In this example we have 12 crystals that contain silicon and want to find one whose minimum direct gap is 4.175 eV, within 0.200 eV. The minimum direct gap is calculated for one candidate at a time, using optB88-vdW in SIESTA. It is important to know that the atomic positions and cell shapes came from an earlier relaxation with PBE. Before calculating anything, we collect the known mean atomic mass of every candidate in a table.

| candidate | structure | mean atomic mass (u) |
|---|---|---|
| Al2SiO5 | Cmcm | 20.26 |
| Si2PbC3 | P3m1 | 49.90 |
| HfSiN2O | Cc | 50.12 |
| Zr2TiSiO8 | Cmmm | 32.20 |
| ZnSiN2 | R3m | 30.37 |
| SiC | wurtzite | 20.05 |
| Zr2SiGeO8 | Cmmm | 34.26 |
| Al2SiO5 | P-1 | 20.26 |
| Si5PbC6 | P3m1 | 34.97 |
| SiC | zinc blende | 20.05 |
| TiPtSi | half-Heusler | 90.34 |
| Si5SnC6 | P3m1 | 27.60 |

Earlier results for crystals that contain silicon show that those with a higher mean atomic mass mostly have a smaller minimum direct gap, and we can use this to guide our choice.

Our first choice is ZnSiN2. Its minimum direct gap turns out to be 0.768 eV. The result is too low. Following our rule, we turn to SiC (wurtzite), which has a lower mean atomic mass of 20.05 u, and obtain 4.061 eV. This crystal therefore meets the target of 4.175 eV within the tolerance, and the search stops after two runs.